### Which biaxial strain in the (0001) plane brings the maximum zone-centre phonon frequency without LO shift of SiC (P6_3mc) to a set value?

The task is to find the biaxial strain in the (0001) plane at which SiC (P6_3mc) has a maximum zone-centre phonon frequency without LO shift of 918.3 cm⁻¹, within 2.0 cm⁻¹. Calculations with PBEsol in VASP provide the answer. For this task, you pick your runs from -2.4, -1.6, -0.8 and 0 % and from nothing else.

A first calculation at -2.4 % gives 932.4 cm⁻¹.

The first value is too high, and the setting behind it already lies at the edge of the range. The remaining candidates all lie on one side, and -1.6 % comes next. It yields 922.9 cm⁻¹.

The result approaches the target without reaching it, so 0 % comes next and gives 905.6 cm⁻¹.

A linear estimate from the last two runs points to about -1.17 %. You take the closest setting, -0.8 %, and get 913.9 cm⁻¹.

None of the available settings works. The results for -1.6 % and -0.8 % enclose the target of 918.3 cm⁻¹, and both lie outside the tolerance. Of the two, -0.8 % comes closest with 913.9 cm⁻¹. A linear estimate places the target at about -1.19 %.

Here are all the runs so far, listed in the order in which they were done.

<table>
<tr><th>strain (%)</th><th>max. phonon at Γ, no LO shift (cm⁻¹)</th></tr>
<tr><td>-2.4</td><td>932.4</td></tr>
<tr><td>-1.6</td><td>922.9</td></tr>
<tr><td>0</td><td>905.6</td></tr>
<tr><td>-0.8</td><td>913.9</td></tr>
</table>